# Target strain normal to the plane of LuH3O3 (P6_3): search over the biaxial strain in the (11-20) plane

The biaxial strain in the (11-20) plane is varied until the strain normal to the plane of LuH3O3 (P6_3) lies within 0.300 % of 4.526 %. The strain normal to the plane is obtained with PBEsol in VASP. Only the settings -3, -1.5, +1.5 and +3 % are available for calculation.

Run 1 is at +3 % and gives -2.517 %. The last result was too low. The relevant physical fact is that a crystal that is stretched in a plane usually gets thinner across it. Accordingly, +1.5 % was chosen next. This run gave -1.370 %. The last step moved toward the target without reaching it. Going further, the run at -1.5 % gives 1.819 %. From a straight line through the last two results, the target lies at about -4.0 %. The next run is at -3 % and gives 4.478 %. This result matches the target of 4.526 % within the tolerance. The search ends here, after four runs.

The table below summarizes the runs described above in their original sequence.

```
strain (%)  normal strain (%)
3                      -2.517
1.5                    -1.370
-1.5                    1.819
-3                      4.478
```